We run LAMMPS with rigid-ion Morse at several values of the biaxial strain in the (0001) plane until the density of TiMnO3 (R-3) lies within 0.02 g/cm³ of 4.71 g/cm³. We restrict the calculations to the settings -4.5, -3, -1.5 and 0 %, since the setup admits no others.

At 0 %, the first calculation yields 4.47 g/cm³. The current value is too low. Since stretching a crystal usually lowers its density, the search moves to −1.5 %, which gives 4.56 g/cm³.

The last two runs define a line that meets the target at roughly −4.0 %. We take the nearest setting, −4.5 %, and get 4.75 g/cm³. The runs at −4.5 % and −1.5 % enclose the target. We place the next run at −3 % and get 4.65 g/cm³. Neither −4.5 % nor −3 % gives a result within the tolerance, although the target of 4.71 g/cm³ lies between them and no setting exists in between. The closer of the two is −4.5 % with 4.75 g/cm³. Drawing a straight line between both results, we estimate −3.9 %.

Below we list the runs described so far, one row per run, in order of execution.

```
strain (%)  density (g/cm³)
0                      4.47
−1.5                   4.56
−4.5                   4.75
−3                     4.65
```